**Finding a match for a given ionisation energy in films that contain gallium**

Search among 13 films that contain gallium for an ionisation energy of 5.555 eV, tolerance 0.050 eV. Method: PBE0@PBE in GPAW 26.7.0, one candidate per run. All geometries come from a prior relaxation with PBEsol.

The candidates and their band gap, as found in earlier calculations, are as follows.

```
candidate           crystal structure                    film  band gap (eV)
GaIn2As2P(010)                     Cm                   8.3 Å          2.457
GaP(10-10)                          –  10 Å, P at the surface          2.761
AlGaIn3As5(010)                    Cm                   6.3 Å          1.505
AlGa2N3(11-20)                   P3m1                   7.9 Å          3.708
AlGaIn2As3P(010)                   Cm                  10.3 Å          2.141
GaIn2P3(11-20)                   P3m1                   4.1 Å          3.186
Ga5SbAs4(100)                    Imm2                   8.1 Å          2.149
GaAl3N4(11-20)                   P3m1                   7.8 Å          4.394
GaAs(10-10)                  wurtzite                  13.8 Å          2.120
Al2GaAs3(11-20)                  P3m1                   8.0 Å          2.366
GaInN2(010)                    Pmc2_1                   5.8 Å          2.507
AlGaO3(10-11)                     R-3                   8.1 Å          5.345
Al2GaIn3As3P3(010)                 Cm                   6.1 Å          1.697
```

For films that contain gallium, earlier results show a trend: those with a larger band gap mostly have a higher ionisation energy. The search uses this.

GaAl3N4(11-20) is calculated first and gives 6.931 eV. Above target. Next candidate: GaP(10-10), whose band gap is smaller at 2.761 eV. Result: 6.001 eV. By a straight line through the last two results, the target lies near 1.978 eV in band gap. GaAs(10-10) is closest at 2.120 eV. It gives 5.572 eV. This crystal fits the target 5.555 eV. The search ends here, after three runs.